The task: find the pressure at which Zr3Al (Cu3Au type) has a Fermi velocity of 3.29 ×10⁵ m/s, within 0.02 ×10⁵ m/s. We use PBE in VASP for each run. Pick from 0, 2, 4, 6 and 8 GPa. Those are the only settings we can run.

The first run, at 0 GPa, gives 3.21 ×10⁵ m/s.

Since the first setting was at the end of the list and gave a value that is too low, the remaining settings all lie on one side. We take 2 GPa. The result is 3.30 ×10⁵ m/s.

That is within the tolerance, so the search stops here.

To hit exactly 3.29 ×10⁵ m/s, interpolation between the runs suggests about 1.78 GPa.